### Tuning the minimum direct gap of CdSiP2 (I-42d) through the biaxial strain in the (001) plane

Our task concerns CdSiP2 (I-42d). We look for the biaxial strain in the (001) plane at which its minimum direct gap is 1.57 eV, within 0.02 eV. The calculations use OFR2 and run in VASP 6.6.1. Only the following settings can be chosen for a run: -1.5, -0.75, 0, +0.75 and +1.5 %.

At 0 %, the first calculation yields 1.42 eV. The value falls short of the target. To learn which way to go, we need another point. At -1.5 % we obtain 1.58 eV. The result is close enough to the target of 1.57 eV. We can stop the search now.